## Finding the strain along [0001] under uniaxial stress that gives La2O3 (P-3m1) a target maximum zone-centre phonon frequency without LO shift

At what strain along [0001] under uniaxial stress does the maximum zone-centre phonon frequency without LO shift of La2O3 (P-3m1) reach 424 cm⁻¹, within 1 cm⁻¹? We answer this with PBE calculations in VASP 6.6.1. Calculations can only be run at the following settings: -2, -1, 0, +1 and +2 %.

We started at 0 %, which gives 427 cm⁻¹. The value is above the target. With only one point the direction is unclear, so a second run at +1 % was made, giving 424 cm⁻¹. Close enough to 424 cm⁻¹, so the search is complete.